The task is to find, among 8 crystals that contain indium, one whose maximum zone-centre phonon frequency without LO shift is 149 cm⁻¹ within 9 cm⁻¹. The maximum zone-centre phonon frequency without LO shift comes from vdW-DF3-opt2 calculations in Quantum ESPRESSO 7.5, run for one candidate at a time. The table below gives the known mean atomic mass of each candidate.

```
candidate,structure,mean atomic mass (u)
InNi2Cu,P4/mmm,73.9
InAg3,Cu3Au type,109.6
Sc3InO,Pm-3m,53.1
LiInSeS,I2_12_12_1,58.2
GaInSe3,P6_3/mmc,84.3
InSe,P-6m2,96.9
GaInS3,P6_3/mmc,56.1
InNiSb,half-Heusler,98.4
```

In earlier results for crystals that contain indium, the mean atomic mass and the maximum zone-centre phonon frequency without LO shift mostly move in opposite directions. A higher mean atomic mass therefore points to a lower maximum zone-centre phonon frequency without LO shift, and that guides the choice.

1. Starting with InSe, the calculated maximum zone-centre phonon frequency without LO shift is 219 cm⁻¹.
2. The last result lies above the target. Going to a higher mean atomic mass, the choice is InAg3 with 109.6 u, giving 151 cm⁻¹.

That matches the target within the tolerance, so the search stops with this crystal.